Elastic constant C11 as the selection criterion among crystals of space group R3m that contain nitrogen

The target was an elastic constant C11 of 103.80 GPa, within 10.00 GPa, among 13 crystals of space group R3m that contain nitrogen. Calculations used PET-MAD-S 1.6 in UPET, one candidate at a time. Values of formation energy for all candidates were available from earlier calculations and are tabulated below.

<table>
<tr><th>candidate</th><th>formation energy (eV/atom)</th></tr>
<tr><td>Si3GeSn2N8</td><td>-0.44</td></tr>
<tr><td>Ti4MoC2N3</td><td>-1.36</td></tr>
<tr><td>B5PN4</td><td>-0.84</td></tr>
<tr><td>Ca2AuN</td><td>-0.89</td></tr>
<tr><td>HfMoCN</td><td>-0.90</td></tr>
<tr><td>HgSnN2</td><td>0.65</td></tr>
<tr><td>CaScAgN2</td><td>-0.68</td></tr>
<tr><td>Ga4InAs4N</td><td>-0.34</td></tr>
<tr><td>AlGa4As3N2</td><td>-0.30</td></tr>
<tr><td>TiTaNb2N4</td><td>-1.33</td></tr>
<tr><td>AlInSbN</td><td>-0.10</td></tr>
<tr><td>TiNbN2</td><td>-1.31</td></tr>
<tr><td>CdGeN2</td><td>0.20</td></tr>
</table>

The search drew on earlier results for crystals of space group R3m that contain nitrogen, in which a higher formation energy mostly coincided with a lower elastic constant C11. Candidate 1, TiTaNb2N4, gave an elastic constant C11 of 360.46 GPa. Since the value exceeded the target, Ga4InAs4N was chosen for its higher formation energy of -0.34 eV/atom. Its result was 136.36 GPa. A straight line through the last two results put the target at a formation energy of about -0.20 eV/atom. Of the remaining candidates, AlGa4As3N2 came nearest (-0.30 eV/atom) and gave 152.74 GPa. With AlGa4As3N2 the result moved away from the target, contrary to the rule of thumb. More than the formation energy was involved, so the search went on. Since the value exceeded the target, AlInSbN was chosen for its higher formation energy of -0.10 eV/atom. Its result was 101.23 GPa. This was the crystal sought, and the search for 103.80 GPa ended after four runs.